# Films with (100) faces screened by ionisation energy

The question is which of 12 films with (100) faces reaches an ionisation energy of 4.925 eV to within 0.100 eV. Candidates are calculated one after another with r2SCAN in GPAW.

Earlier calculations give the following values of band gap for the candidates.

<table>
<tr><th>candidate</th><th>crystal structure</th><th>film</th><th>band gap (eV)</th></tr>
<tr><td>Mg2SeS(100)</td><td>Pmmn</td><td>3.8 Å</td><td>2.53</td></tr>
<tr><td>Ag3PS4(100)</td><td>Pmn2_1</td><td>7.5 Å</td><td>2.41</td></tr>
<tr><td>HfSiO4(100)</td><td>P-42_1m</td><td>6.7 Å</td><td>4.04</td></tr>
<tr><td>In3SbAs2(100)</td><td>I-4m2</td><td>6.6 Å</td><td>0.49</td></tr>
<tr><td>Ge2Sn(100)</td><td>C2/m</td><td>18.9 Å, H-capped</td><td>0.23</td></tr>
<tr><td>HfTiO4(100)</td><td>I-4m2</td><td>7.8 Å</td><td>3.42</td></tr>
<tr><td>AlIn2Sb3(100)</td><td>I-4m2</td><td>9.2 Å</td><td>1.03</td></tr>
<tr><td>Ca3H2I4(100)</td><td>I4/mmm</td><td>4.5 Å</td><td>3.17</td></tr>
<tr><td>SiSn(100)</td><td>Imm2</td><td>6.3 Å, H-capped</td><td>1.59</td></tr>
<tr><td>GeSn(100)</td><td>Pmna</td><td>6.4 Å, H-capped</td><td>1.11</td></tr>
<tr><td>Ge(100)</td><td>P4_32_12</td><td>8.9 Å, H-capped</td><td>1.39</td></tr>
<tr><td>SiGeO4(100)</td><td>P2_1</td><td>4.3 Å</td><td>4.94</td></tr>
</table>

Earlier results for films with (100) faces show that those with a larger band gap mostly have a higher ionisation energy. This guides the choice of candidates.

The first candidate is SiGeO4(100), and its ionisation energy comes out at 8.741 eV. This is too high, so a crystal with a smaller band gap is taken next: AlIn2Sb3(100), with 1.03 eV. It gives 4.877 eV. That identifies the crystal in question, and the search stops here.